This section looks for the strain along [0001] under uniaxial stress at which the volume per atom of LaYO3 (P3m1) comes to 14.63 Å³ (to within 0.01 Å³). The calculations use PBEsol in Quantum ESPRESSO. Runs are possible at -0.5, 0, +0.5 and +1 % and at no other settings.

A first calculation at 0 % yields 14.66 Å³. The value so far is too high. Since stretching a crystal usually gives it more volume, the next setting to try is -0.5 %, which gives 14.63 Å³. The result falls within the tolerance, so no further runs are needed. In all, two runs were made.